**Finding the pressure at which HfTi2NbO8 (Pmmm) has a given density**

We want the density of HfTi2NbO8 (Pmmm) to be 6.284 g/cm³, within 0.020 g/cm³. The question is which pressure gives this. Calculations with MACE-MPA-0 in MACE answer it. Only the following settings can be computed: 0, 4, 8 and 16 GPa.

At 0 GPa, the first calculation gives 5.876 g/cm³. We have a value that is too low. It is known that pressure raises the density. This points to 8 GPa as the next setting. That run gives 6.101 g/cm³. The last two runs define a straight line. On it, the target lies at roughly 14.5 GPa. The closest setting we can use is 16 GPa, which gives 6.295 g/cm³. With 6.295 g/cm³, the run at 16 GPa meets the target. The search is over after three runs.